For Zr3HfO8 (P-42m), we seek the biaxial strain in the (110) plane at which the density comes to 7.169 g/cm³ within 0.001 g/cm³, using PET-OMat-S calculations in UPET. Calculations are available only at -3, -2, -1 and 0 %, so the answer must be chosen from these settings.

Starting at 0 % gives 6.994 g/cm³. It is known that stretching a crystal usually lowers its density. The present value is too low, so the search moves to -1 % and obtains 7.082 g/cm³.

A straight line through the last two runs reaches the target near -2.0 %. The nearest available setting, -2 %, gives 7.168 g/cm³. With this result inside the tolerance, the search stops.